**Finding the biaxial strain in the (0001) plane that gives CuS (P6_3mc) a chosen mean nearest-neighbour distance**

The question here is at which biaxial strain in the (0001) plane the mean nearest-neighbour distance of CuS (P6_3mc) reaches 2.2231 Å, within 0.0009 Å. We answer it with PBEsol calculations in VASP. The available settings are limited to -2.4, -1.2, 0, +1.2 and +2.4 %.

Our first try is at 0 %, which gives 2.2182 Å.

Our current value is too low, and stretching a crystal usually moves its atoms apart. The search therefore moves to +1.2 %, which gives 2.2229 Å.

This is close enough to the target, and no further runs are needed.